Among 13 films that contain zinc, we look for one with a surface energy of 1.58 J/m² ± 0.01 J/m². Candidates are calculated one by one with PET-MAD-S 1.6+D3(BJ) in UPET. Each candidate's mean nearest-neighbour distance is already available from earlier calculations, as shown here.

```
candidate           crystal structure    film  mean nearest-neighbour distance (Å)
ZnCd2S3(100)                    I-4m2   8.1 Å                               2.3838
Zn3Cd2S5(11-20)                   R3m   7.8 Å                               2.3168
MgZnO2(11-20)                    P3m1   8.2 Å                               1.9162
Zn4CdSe4S(100)                   Imm2   6.0 Å                               2.3727
Zn2Cd3Se2S3(11-20)                R3m   6.1 Å                               2.3961
Zn5TeSeS3(100)                   Imm2   8.0 Å                               2.3270
ZnTe(110)                 zinc blende   6.6 Å                               2.5901
ZnCdTe2(100)                   Pmn2_1   9.0 Å                               2.6438
ZnCdSeS(010)                   Pmc2_1  14.1 Å                               2.4045
ZnCd2SeS2(11-20)                 P3m1   4.1 Å                               2.3741
CdZnS2(11-20)                     R3m   5.9 Å                               2.3267
MgZn4SeS4(11-20)                  R3m   7.8 Å                               2.2982
Zn4TeSeS2(010)                     Cm   4.0 Å                               2.3093
```

In earlier results on films that contain zinc, the surface energy was mostly lower for those with a larger mean nearest-neighbour distance. This trend guides the choice.

CdZnS2(11-20) is calculated first and gives 0.62 J/m². This is too low, so the next candidate has a smaller mean nearest-neighbour distance: MgZn4SeS4(11-20), at 2.2982 Å. It gives 0.61 J/m². The result for MgZn4SeS4(11-20) moved away from the target, against the rule of thumb, so the mean nearest-neighbour distance is not all that counts. The search continues. To raise the value, the next choice has a smaller mean nearest-neighbour distance: MgZnO2(11-20), with 1.9162 Å, giving 1.57 J/m². With this result, the crystal fits the target of 1.58 J/m², and no further candidates are needed. The search took three runs.